Task: find the biaxial strain in the (001) plane at which the in-plane stress of LaTaPb2O6 (C2/m) reaches -3.57 GPa, within 0.30 GPa. We answer this with MACE-MPA-0 calculations in MACE 0.3.16. Pick the setting from this list: -2.4, -1.2, +1.2 and +2.4 %. Other values cannot be run.

The search starts at +1.2 %, with a result of 1.50 GPa. With -2.4 % we get -3.76 GPa. We chose this setting because the last value was too high and more stretching needs more tensile stress. This is close enough to -3.57 GPa. We stop after two runs.